The task is to find, among 9 crystals of space group P6_3/mmc, a crystal whose maximum zone-centre phonon frequency without LO shift is 313.6 cm⁻¹ within 20.0 cm⁻¹. Calculations with PET-OMat-S+D3(BJ) in UPET 0.3.1 treat one candidate after another. For each candidate, the mean nearest-neighbour distance is already known from previous calculations:

```
candidate	mean nearest-neighbour distance (Å)
KZnP	2.7039
NaBeBi	2.7467
LiNbO2	2.1102
WSe2	2.5354
InSe	2.6623
InTe	2.8218
MoS2	2.3973
SrReH9	1.7707
GaS	2.3444
```

The choice of candidate follows a pattern seen earlier for crystals of space group P6_3/mmc. Where the mean nearest-neighbour distance is larger, the maximum zone-centre phonon frequency without LO shift is mostly lower.

For LiNbO2, calculated first, the result is 698.2 cm⁻¹. The last value is too high. A larger mean nearest-neighbour distance points to GaS, at 2.3444 Å, which gives 356.7 cm⁻¹. Based on a straight line through the last two values, the target lies at a mean nearest-neighbour distance of approximately 2.3740 Å. The closest candidate not yet calculated is MoS2, at 2.3973 Å, and its result is 462.2 cm⁻¹. Contrary to the expectation from its mean nearest-neighbour distance, MoS2 is further from the target. We continue with this in mind. Since the value exceeds the target, WSe2 follows, with a larger mean nearest-neighbour distance of 2.5354 Å. It yields 305.2 cm⁻¹. The search stops here, since this crystal meets the requirement. It took four runs.